Finding the pressure that gives BN (P-6m2) the wanted volume per atom

Question: which pressure brings the volume per atom of BN (P-6m2) to 8.57 Å³, within 0.08 Å³? We use GFN1-xTB calculations in tblite 0.8.0 to find out. Only the settings 0, 1.5, 3 and 6 GPa can be used for the runs.

At 0 GPa, the first run gives 9.26 Å³. The current value is too high. Because pressure lowers the volume per atom, the next setting is 3 GPa. This run gives 8.16 Å³. From the last two runs, a straight line points to about 1.9 GPa. We use 1.5 GPa, the nearest available setting. The result is 8.52 Å³. This is close enough to 8.57 Å³. We stop after three runs.

All runs are collected in the following table, in the order in which they were made.

<table>
<tr><th>pressure (GPa)</th><th>volume per atom (Å³)</th></tr>
<tr><td>0</td><td>9.26</td></tr>
<tr><td>3</td><td>8.16</td></tr>
<tr><td>1.5</td><td>8.52</td></tr>
</table>